At which biaxial strain in the (001) plane does the density of Hf3NbO8 (P-4m2) reach 9.88 g/cm³, to within 0.02 g/cm³? Calculations with r2SCAN in VASP 6.6.1 answer the question. The available runs cover -2.25, -1.5, -0.75 and 0 % and nothing in between.

We start at 0 % and obtain 9.66 g/cm³. The value so far is too low. Since stretching a crystal usually lowers its density, the next setting to try is -0.75 %, which gives 9.76 g/cm³.

The last two results, joined by a straight line, suggest about -1.65 %. At -1.5 %, the nearest setting on offer, the value is 9.87 g/cm³. With the target reached within the tolerance, no further runs are needed. In total the search took three runs.

The following table collects each run described so far, from first to last.

```
strain (%)  density (g/cm³)
0                      9.66
-0.75                  9.76
-1.5                   9.87
```